The target is a volume per atom of 26.377 Å³, within 0.800 Å³. The candidates are 12 crystals of 5 elements. Each is calculated in turn with PET-OMat-S in UPET 0.3.1.

The following table shows the mean atomic mass for each candidate. These values are known in advance.

```
candidate      structure  mean atomic mass (u)
Al3In5Sb6AsP          Pm                 93.22
Al3Ga2In3PN7          Cm                 43.37
Ga3In3SbAs2P3         Pm                 76.51
BaSrHfTiO6         F-43m                 54.73
MnCrFe8Si2B4        I4/m                 40.82
NaLiTaNbSe6           Cm                 77.76
CdHg2TeSeS          Imm2                125.37
AlGa2In2As2P3         Cm                 63.88
ZrHfSiGeO8         I-4m2                 41.54
Ta2Nb2Sb3As4P         Cm                103.64
AlGa2InSb3As          Cm                 90.18
BeCu2GeTeSe3          P1                 71.66
```

We limit the rule to crystals of 5 elements. For these, earlier results show that a higher mean atomic mass mostly means a larger volume per atom. The next candidate is chosen accordingly.

1. The first calculation is for ZrHfSiGeO8. It yields 11.523 Å³.
2. The value falls short of the target. We pick a higher mean atomic mass. AlGa2InSb3As has 90.18 u and yields 29.869 Å³.
3. A straight line through the last two results puts the target at a mean atomic mass of about 80.92 u. Among those left, NaLiTaNbSe6 comes nearest, at 77.76 u. It gives 35.748 Å³.
4. NaLiTaNbSe6 did not behave as expected. Its value moved away from the target. The mean atomic mass alone does not decide the result. We continue. Being above the target, this result points to a lower mean atomic mass. BaSrHfTiO6, with 54.73 u, was therefore calculated next and gives 13.564 Å³.
5. The last two results define a straight line. It reaches the target at a mean atomic mass of roughly 68.03 u. The nearest candidate left is BeCu2GeTeSe3, at 71.66 u, which gives 22.084 Å³.
6. The linear estimate from the last two results is a mean atomic mass of about 80.19 u. The closest remaining candidate is Ga3In3SbAs2P3, with 76.51 u. Its result is 26.081 Å³.

This crystal meets the target of 26.377 Å³. The search stops here.